## Finding the strain along [110] under uniaxial stress that gives Pb4Te3Se (Pm-3m) a set uniaxial stress

The strain along [110] under uniaxial stress is sought at which the uniaxial stress of Pb4Te3Se (Pm-3m) comes to 0.929 GPa (tolerance 0.090 GPa). Method: PBEsol in GPAW. The available settings are -2, -1, +1 and +2 %, and no others.

The run at -2 % comes out at -0.950 GPa. The value is too low. Since more stretching needs more tensile stress, the next setting is -1 %, which gives -0.439 GPa.

A linear estimate puts the target at about +1.7 %, so +2 % is next and gives 0.938 GPa. This lies within the tolerance. Done after three runs.